### Finding the pressure that gives Cu3Au (Cu3Au type) a wanted Debye temperature

Here we search for the pressure that gives Cu3Au (Cu3Au type) a Debye temperature of 309.2 K, within 3.0 K, using PBEsol in Quantum ESPRESSO. The choice is limited to 0, 4, 8 and 12 GPa, the only settings at which runs can be made.

At 0 GPa, the first result is 304.8 K. The first result, taken at an end of the range, was too low. That leaves settings on one side only, so we go on with 8 GPa, which yields 329.6 K. Now the target is enclosed by the runs at 0 GPa and 8 GPa. Between them we pick 4 GPa, which gives 317.4 K. Neither 0 GPa nor 4 GPa lands within the tolerance, although their results lie on either side of 309.2 K. Of the two, 0 GPa comes closest, with 304.8 K. Linear interpolation suggests the target would be met at about 1.4 GPa.

The table below lists all runs described above, in the order in which they were made.

| pressure (GPa) | elastic Debye temperature (K) |
|---|---|
| 0 | 304.8 |
| 8 | 329.6 |
| 4 | 317.4 |